The task is to find which of 12 crystals of four elements has a Sommerfeld coefficient of 3.55 mJ/(K²·mol of atoms), within 0.04 mJ/(K²·mol of atoms). The Sommerfeld coefficient is calculated for one candidate at a time with PBEsol+DMFT in w2dynamics 1.1.5 on the bands of Quantum ESPRESSO 7.5. The crystal structures were relaxed beforehand with r2SCAN. The calculations assume a paramagnet at 600 K.

For each candidate, the quasiparticle mass enhancement is available from earlier work and is summarised here.

| candidate | structure | mass enhancement |
|---|---|---|
| Ta2V2CN | P3m1 | 1.2 |
| Ga3WMo2O12 | C2/m | 1.5 |
| Al7CoNi4Pt2 | Pm | 1.3 |
| HfTiWSi6 | P2 | 1.0 |
| HfNbMo2N4 | P4/mmm | 1.2 |
| Al7Co4NiPt2 | Pm | 1.6 |
| PtIrWMo | Pmmm | 1.1 |
| Ti2TaSi4Ge2 | C222 | 1.1 |
| TiTaSi2C4 | P3m1 | 1.0 |
| TaNb2WC2 | P3m1 | 1.0 |
| TiW2CN2 | Cm | 1.1 |
| Ti2Ta2VN5 | P-6m2 | 1.3 |

Among crystals of four elements, a larger quasiparticle mass enhancement has in earlier results mostly gone with a larger Sommerfeld coefficient, and the selection is made accordingly.

The search began with Ti2Ta2VN5. Its Sommerfeld coefficient came out as 1.62 mJ/(K²·mol of atoms). Too low. Following the rule of thumb, Al7Co4NiPt2 was chosen next for its larger quasiparticle mass enhancement of 1.6, and it gave 3.54 mJ/(K²·mol of atoms). This identifies the crystal in question, and no further candidates were examined.